This part records a search among 8 crystals that contain ruthenium for a density of states near the Fermi level of 0.768 states/eV per atom, within 0.040 states/eV per atom. Each candidate was calculated on its own with PBEsol in VASP. Each candidate's mean nearest-neighbour distance is known from earlier calculations and is given in the following table.

| candidate | structure | mean nearest-neighbour distance (Å) |
|---|---|---|
| Sc2RuBiO6 | R3 | 2.0634 |
| RhRu7 | Amm2 | 2.6201 |
| MnCo2Ni2Ru5 | P4/mmm | 2.4933 |
| TiTaRu2 | P4/mmm | 2.6583 |
| HfVRuN3 | I4mm | 2.0179 |
| CeFeRu | Imma | 2.6072 |
| CoPdRuSi6 | Imm2 | 2.3242 |
| Ni2Cu2Ru | C2/m | 2.4911 |

For crystals that contain ruthenium, the earlier data suggest a pattern: the mean nearest-neighbour distance and the density of states near the Fermi level mostly rise together. So when I needed a higher density of states near the Fermi level, I looked at candidates with a larger mean nearest-neighbour distance.

For the first candidate, Sc2RuBiO6, I obtained 0.457 states/eV per atom.

That is too low, so I moved to a crystal with a larger mean nearest-neighbour distance: CoPdRuSi6, at 2.3242 Å. It gave 0.204 states/eV per atom.

With CoPdRuSi6 the value moved away from the target, which the rule of thumb did not predict. The mean nearest-neighbour distance is not the whole story, and I continued. To bring the value up, I turned to a crystal with a larger mean nearest-neighbour distance. That was TiTaRu2, at 2.6583 Å, which gave 0.777 states/eV per atom.

The value is close enough to 0.768 states/eV per atom, so this crystal is the one I wanted, found after three runs.